At which biaxial strain in the (001) plane does the mean nearest-neighbour distance of MnFe2Co2 (Fmmm) come to 2.390 Å, within 0.004 Å? Calculations with PBE in VASP answer this. The settings that can be run are -3, -2, -1 and 0 %, and nothing in between.

At 0 %, the first run gives 2.440 Å. So far the result is too high, and it is known that stretching a crystal usually moves its atoms apart. The search therefore continues with −2 % and obtains 2.391 Å. This result lies within the tolerance, and the search ends here.